Lattice parameter c across crystals of space group I-42d that contain selenium

Using MACE-MPA-0+D3(BJ) in MACE 0.3.16, candidates from 8 crystals of space group I-42d that contain selenium are calculated one after the other until one has a lattice parameter c within 0.1000 Å of 8.9298 Å. The mean atomic mass of each candidate is already known and is listed below.

| candidate | mean atomic mass (u) |
|---|---|
| GaCuSe2 | 72.80 |
| InCuSe2 | 84.08 |
| InAgSe2 | 95.16 |
| NaAlSe2 | 51.98 |
| MgIn2Se4 | 81.40 |
| GaAgSe2 | 83.88 |
| LiGaSe2 | 58.65 |
| AlAgSe2 | 73.20 |

Among crystals of space group I-42d that contain selenium, a higher mean atomic mass has mostly gone with a larger lattice parameter c in earlier results, so the choice is made with that in mind. For InAgSe2, the first candidate, the calculated lattice parameter c is 11.5983 Å. With the value too high, LiGaSe2 comes next for its lower mean atomic mass of 58.65 u, and it gives 10.9582 Å. The result lies above the target, so the search moves to a lower mean atomic mass. NaAlSe2, at 51.98 u, gives 8.8782 Å. That meets the target: NaAlSe2 comes out at 8.8782 Å. Total: three runs.